For Al2O3 (C2/m), the strain along [001] under uniaxial stress is varied until the band gap lies within 0.01 eV of 6.36 eV. The band gap at each setting is calculated with HSE06@PBE in GPAW 26.7.0. The structures had been relaxed with PBEsol before these calculations. Runs are available only at -2, -1, 0, +1 and +2 %.

The first run, at 0 %, gives 6.49 eV. Too high, but one run gives no direction. A second run at -1 % yields 6.55 eV.

From the last two runs, a straight line places the target at roughly +2.2 %, so the nearest available setting, +2 %, is run next and gives 6.37 eV. The result matches the target of 6.36 eV within the tolerance, so the search stops after three runs.

The following table gives every run in the sequence in which it was carried out.

```
strain (%)  band gap (eV)
0                    6.49
-1                   6.55
2                    6.37
```